**Looking through crystals that contain phosphorus for the right band gap**

We have 9 crystals that contain phosphorus and want one whose band gap is 0.623 eV, give or take 0.050 eV. The band gap is calculated with PBE in GPAW 26.7.0, one candidate at a time.

Here is the mean atomic mass of each candidate, which we already know:

| candidate | mean atomic mass (u) |
|---|---|
| K4HgP2 (R-3m) | 59.85 |
| In3P2N (P3m1) | 70.07 |
| Li5HfP3 (C2/c) | 34.01 |
| Al7Sb4P3 (C2) | 54.92 |
| NiCuP (P-62m) | 51.07 |
| ZnP2 (P2_1/c) | 42.44 |
| Al2GaP3 (Cc) | 36.10 |
| AlGa2BP4 (Pm) | 37.64 |
| AlBiAsP (Pmm2) | 85.46 |

In earlier results for crystals that contain phosphorus, those with a higher mean atomic mass have tended to show a smaller band gap, and we use that to choose the next candidate.

The first candidate is AlGa2BP4, and it gives 0.821 eV.

The result is above the target, so the next pick has a higher mean atomic mass. That is ZnP2, with 42.44 u, and it gives 0.736 eV.

The straight line through the last two results reaches the target at a mean atomic mass of about 48.82 u, so NiCuP, with 51.07 u, is next. It comes out at 0.000 eV.

After three runs, we have not found the crystal we were looking for. The results and the search rule point to a mean atomic mass between 42.44 u and 51.07 u, aiming at 0.623 eV, yet no candidate left to try has a value there. Of everything computed, ZnP2 came closest with 0.736 eV.